Screening crystals that contain oxygen for a target minimum direct gap

Goal: among 8 crystals that contain oxygen, find one with a minimum direct gap of 5.8 eV within 0.1 eV. The minimum direct gap is computed with r2SCAN in VASP 6.6.1 for one candidate after another. The table below lists the mean nearest-neighbour distance of each candidate from earlier calculations.

| candidate | structure | mean nearest-neighbour distance (Å) |
|---|---|---|
| BAsO4 | I-4 | 1.5080 |
| Zn6Al3GaO12 | Cm | 1.9275 |
| Zr2HfSiO8 | C2/m | 1.9136 |
| MgCd3O4 | P3m1 | 2.1109 |
| ZrSi2GeO8 | P3m1 | 1.6551 |
| TiSnPb2O6 | Fm-3m | 2.1387 |
| Ta3NbO10 | P1 | 1.8873 |
| Zr2Pb4Sb2O13 | Imm2 | 2.0764 |

Earlier results for crystals that contain oxygen show that those with a larger mean nearest-neighbour distance mostly have a smaller minimum direct gap. This relation guides the choice among the candidates. I began with Ta3NbO10. Its minimum direct gap comes out as 3.6 eV. Below the target, so next comes ZrSi2GeO8, whose mean nearest-neighbour distance is smaller at 1.6551 Å. It gives 4.8 eV. That is too low, so the next candidate should have a smaller mean nearest-neighbour distance. I chose BAsO4, whose mean nearest-neighbour distance is 1.5080 Å. It gives 5.8 eV. This crystal meets the criterion, so I stopped after three runs.